Which of the 9 crystals of space group I-42d has a minimum direct gap of 3.272 eV, within 0.100 eV? We calculate the minimum direct gap of one candidate after another with PBEsol in GPAW 26.7.0. The calculations use crystal structures that had already been relaxed with another method, HSE06.

The following list gives the known mean atomic mass for all candidates.

```
candidate  mean atomic mass (u)
SiS2                      30.74
GeO2                      34.88
SiO2                      20.03
BeGeN2                    27.41
SnO2                      50.24
BePbN2                    61.06
SnS2                      60.94
BeCN2                     12.26
AlAgSe2                   73.20
```

To decide which candidate to try, we rely on earlier results for crystals of space group I-42d, in which those with a higher mean atomic mass mostly have a smaller minimum direct gap. BeCN2 is calculated first, and its minimum direct gap is 3.865 eV. The value is too high. A higher mean atomic mass should help, so we take SiO2, whose mean atomic mass is 20.03 u, and obtain 6.766 eV. With SiO2, the value moved away from the target instead of towards it, which shows that the mean atomic mass is not the only factor. We continue the search. Since the result is above the target, we turn to a crystal with a higher mean atomic mass, namely BePbN2 (61.06 u). It gives 0.383 eV. The value is too low. A lower mean atomic mass should help, so we take BeGeN2, whose mean atomic mass is 27.41 u, and obtain 3.293 eV. The search is thus finished after four runs, since this crystal is the one we set out to find.